## Finding the biaxial strain in the (11-20) plane that gives Al2AsP (P3m1) the wanted in-plane stress

For Al2AsP (P3m1) I looked for the biaxial strain in the (11-20) plane that gives an in-plane stress of 1.706 GPa, accepting a deviation of up to 0.300 GPa. The calculations were done with GFN1-xTB in tblite 0.8.0. Only the following settings can be run: -2.4, -1.2, +1.2 and +2.4 %.

A first calculation at -1.2 % yields -1.532 GPa. The value so far is too low. Since more stretching needs more tensile stress, I moved to +2.4 %, which gave 3.044 GPa.

The straight line through the last two results meets the target at about +1.3 %. At +1.2 %, the closest setting, the result is 1.553 GPa. This is close enough to the target of 1.706 GPa, and the search ends after three runs.